**Looking among crystals of two elements for one with a given linear thermal expansion coefficient at 300 K**

The question is which of 12 crystals of two elements has a linear thermal expansion coefficient at 300 K of 7.61 ×10⁻⁶/K, within 0.70 ×10⁻⁶/K. The linear thermal expansion coefficient at 300 K is calculated for one candidate at a time with PBEsol in VASP. For each candidate, the Debye temperature is known from previous calculations and is shown below.

| candidate | elastic Debye temperature (K) |
|---|---|
| ScOs2 (P6_3/mmc) | 288.6 |
| Si7Ge (P-43m) | 565.5 |
| PdPt (P4/mmm) | 279.5 |
| LuZn (CsCl type) | 250.4 |
| CoSi (C2/m) | 613.2 |
| BaMg2 (P6_3/mmc) | 221.1 |
| CrSi2 (P6_222) | 825.1 |
| CaCd (CsCl type) | 232.6 |
| IrMo (Pmma) | 465.4 |
| Al4C3 (R-3m) | 904.8 |
| Hf2Cu (I4/mmm) | 275.1 |
| LiZn (Fd-3m) | 363.9 |

Earlier results for crystals of two elements show that those with a higher Debye temperature mostly have a smaller linear thermal expansion coefficient at 300 K, which helps guide the choice of the next candidate.

The first candidate is CaCd, and its linear thermal expansion coefficient at 300 K comes out at 20.43 ×10⁻⁶/K.

As the result lies above the target, the search continues with CoSi, where the Debye temperature is higher at 613.2 K, and obtains 8.76 ×10⁻⁶/K.

Being too high, this calls for a candidate with a Debye temperature that is higher. CrSi2, at 825.1 K, gives 7.53 ×10⁻⁶/K.

This crystal fits the requirement, so no further candidates need to be checked.